The aim is to find the biaxial strain in the (001) plane at which SrLi3AlTe4 (P-43m) has a volume per atom of 32.36 Å³, within 0.06 Å³. Method: PBE in VASP 6.6.1. Calculations can be done at -2, -1, 0, +1 and +2 % and at no other setting.

At 0 % the result is 31.88 Å³. So far the result is too low. Because stretching a crystal usually gives it more volume, the search moves to +1 %, which gives 32.21 Å³.

The step helped but not enough. Going further, to +2 %, gives 32.53 Å³. Neither neighbour is within the tolerance: +1 % and +2 % bracket 32.36 Å³ but both miss. Closest: +1 %, at 32.21 Å³. A straight line between the two gives roughly +1.5 %.